To find the biaxial strain in the (001) plane at which MgZnHgTe3 (Imm2) attains an in-plane stress of 0.366 GPa, within 0.070 GPa, we performed a series of SevenNet-l3i5+D3(BJ) calculations with SevenNet. Since runs are possible only at -2, -1, +1 and +2 %, the answer is restricted to these values.

We began at +2 %, where the calculation yields 0.661 GPa. It is known that more stretching needs more tensile stress. As the current result was too high, this pointed to +1 % as the next setting, and the run there gave 0.340 GPa.

This is close enough to the target of 0.366 GPa to fall within the tolerance, which ended the search. Interpolation between the existing runs indicates that exactly 0.366 GPa corresponds to a setting of about +1.08 %.